We want the biaxial strain in the (0001) plane at which MoSe2 (P6_3/mmc) has a band gap of 1.15 eV, to within 0.01 eV. The runs use HSE06@PBE in GPAW 26.7.0. Structure relaxation was done separately, with PBE+D3(BJ). The available settings are -2, -1, 0, +1 and +2 %. There are no runs at any other setting.

The first run is at -2 % and gives 1.21 eV.

Too high at an extreme setting means the search can only move one way. The next run uses 0 % and returns 1.15 eV.

This lies within the tolerance of the target, and the search is done.